We look for the biaxial strain in the (100) plane that brings the density of Cd3Te2Se (C222) to 6.386 g/cm³ within 0.010 g/cm³, using r2SCAN in VASP. Runs are possible at -4.5, -3, -1.5 and 0 %, and at no other setting.

The search begins at 0 %, which gives 6.303 g/cm³. We know that stretching a crystal usually lowers its density. With the current value too low, this points to -3 %, which yields 6.471 g/cm³. Through the last two results, a straight line hits the target near -1.5 %. At -1.5 %, the nearest setting we can use, we get 6.388 g/cm³. This matches the target 6.386 g/cm³ within the tolerance, so no further run is needed. The search uses three runs.